### Finding a crystal with a set degree of spin polarisation near the Fermi level among crystals of space group R-3m that contain tellurium

The task is to find which of 11 crystals of space group R-3m that contain tellurium has a degree of spin polarisation near the Fermi level of 78.48 %, within 2.00 %. The degree of spin polarisation near the Fermi level is calculated for one candidate at a time, with PBEsol in VASP.

Earlier calculations give the volume per atom for every candidate. They are listed below.

```
candidate,volume per atom (Å³)
MnZnTe2,22.12
Fe2TeO,13.79
KNdTe2,36.30
DyScTe2,26.67
LiVTe2,22.56
CsNdTe2,40.03
VAgTe2,22.92
NdTlTe2,34.43
RbNdTe2,37.99
TbLuTe2,27.60
SmLuTe2,28.81
```

For crystals of space group R-3m that contain tellurium, earlier results link volume per atom and degree of spin polarisation near the Fermi level. A higher value of one mostly comes with a higher value of the other. The choice of candidates follows this.

1. The search starts with SmLuTe2. The result is 82.55 %.
2. The target is lower than this. A smaller volume per atom is needed. TbLuTe2, with 27.60 Å³, yields 78.82 %.

The tolerance is met. The search ends after two runs.